Using SevenNet-l3i5 in SevenNet, we calculate the Debye temperature of candidates from a set of 10 crystals of space group Pc, one at a time, until one lies within 10 K of 442 K. Before starting, here is the mean atomic mass of every candidate, taken as known.

```
candidate  mean atomic mass (u)
Li2AlGaO4                 21.82
ZrWO4                     56.51
TiWO4                     49.28
TiSnS4                    49.14
HfWO4                     71.05
HfSnS4                    70.91
HfGeO4                    52.52
ScTaO4                    48.32
ZrGeO4                    37.98
ZrSnS4                    56.36
```

Within crystals of space group Pc, earlier results link the two properties. Crystals with a higher mean atomic mass mostly have a lower Debye temperature, and we pick the next candidate with this in mind.

1. The search begins with Li2AlGaO4. Its Debye temperature is 576 K.
2. We are above the target. The next crystal, ScTaO4, has a higher mean atomic mass (48.32 u) and gives 450 K.

That matches the target within the tolerance, and the search ends with this crystal.